The aim is a mean nearest-neighbour distance of 2.3748 Å for ZnHgS2 (P2), within 0.0005 Å. The strain along [001] under uniaxial stress required is searched for with PET-OMAD-S in UPET. No settings other than -2.4, -1.2, 0, +1.2 and +2.4 % were considered in the runs.

At -2.4 %, the first run yields 2.3667 Å. It is known that stretching a crystal usually moves its atoms apart. As the current value is too low, 0 % is run next and gives 2.3717 Å.

The target is estimated at about +1.5 % by a straight line through the last two points. A run at +1.2 %, the nearest available setting, gives 2.3746 Å. With this, the tolerance is satisfied. In total, three runs were made.